Target: a density of 7.65 g/cm³ for WPb3BrClO5 (Cmcm), within 0.01 g/cm³. Calculations with PBE in the unnamed code search over biaxial strain in the (010) plane. Runs can be made at -3, -2, -1 and 0 % and at no other settings.

Starting at 0 % gives 7.61 g/cm³. The value so far is too low. Since stretching a crystal usually lowers its density, the next run uses -1 %, which gives 7.65 g/cm³. That is close enough to 7.65 g/cm³, within tolerance, so no further run is made.